The search covers 14 crystals of space group P4/mmm, with a target elastic constant C11 of 114.62 GPa and a tolerance of 10.00 GPa. Calculations are made with PBE in the unnamed plane-wave code, one candidate at a time. Earlier calculations give the following values of mean nearest-neighbour distance for the candidates.

```
candidate  mean nearest-neighbour distance (Å)
TiTaC2                                    2.20
ScPb2SbO6                                 2.18
Sr2ZrHfO6                                 2.25
MnAl                                      2.62
Al2CoPt                                   2.55
Lu2Ga8Cu                                  2.76
K2OsMoO6                                  2.11
K2TaVO6                                   2.10
CaMgHf2P4                                 2.67
GaFe2Co                                   2.53
Zr2CN                                     2.32
Na2TiMoO6                                 2.05
CaMgZr2P4                                 2.69
TiAlCu2                                   2.66
```

The choice is guided by a trend seen in earlier results for crystals of space group P4/mmm: as the mean nearest-neighbour distance rises, the elastic constant C11 mostly falls.

First, Zr2CN is calculated. Its elastic constant C11 is 462.42 GPa. The result is too high. Lu2Ga8Cu, whose mean nearest-neighbour distance is larger at 2.76 Å, follows and gives 116.85 GPa. The search among the crystals ends here, since this one fulfils the condition.